We seek the biaxial strain in the (001) plane at which Ta5NbN3 (Cm) has a mean nearest-neighbour distance of 2.1489 Å (tolerance 0.0020 Å). The mean nearest-neighbour distance is calculated with PBE, using the unnamed plane-wave code. Calculations can only be run at the following settings: -2, -1, 0, +1 and +2 %.

At 0 % the result is 2.1566 Å. The current result is too high. Given that stretching a crystal usually moves its atoms apart, −1 % is the sensible next choice, and it yields 2.1490 Å. Result: −1 % gives 2.1490 Å, which meets the target. Two runs were needed in all.